Using PET-OMat-S in UPET, we seek the strain along [0001] under uniaxial stress for which the volume per atom of CdS (wurtzite) comes to 25.98 Å³, allowing a tolerance of 0.02 Å³. Only the settings -2, -1, 0, +1 and +2 % were available for the calculations, and any answer must be drawn from them.

We begin at 0 %, which yields 26.18 Å³. The value so far was too high. Because stretching a crystal usually gives it more volume, the next run used -1 %, which gave 26.07 Å³.

From the last two runs, a linear estimate puts the target at roughly -1.8 %. At -2 %, the closest setting available, the result is 25.98 Å³. This meets the target of 25.98 Å³ within the tolerance, and the search stops.